## Controlling the volume per atom of W2Mo2Se5S3 (Pm) with the biaxial strain in the (001) plane

To find the biaxial strain in the (001) plane at which W2Mo2Se5S3 (Pm) has a volume per atom of 19.09 Å³ (within 0.07 Å³), I ran PBE+D3(BJ) calculations in VASP 6.6.1. Only -2.4, -1.2, 0, +1.2 and +2.4 % are available as settings for the runs.

The first run, at 0 %, gives 18.91 Å³. So far the value is too low. The next setting follows from the fact that stretching a crystal usually gives it more volume, which points to +2.4 %. Its result is 19.66 Å³. With the target between the values at 0 % and +2.4 %, the next setting is +1.2 %. The result there is 19.28 Å³. Settings 0 % and +1.2 % are neighbours, and their results enclose 19.09 Å³. Neither is close enough. The nearest result is 18.91 Å³, from 0 %. Drawing a straight line between the two, the target would be reached near +0.6 %.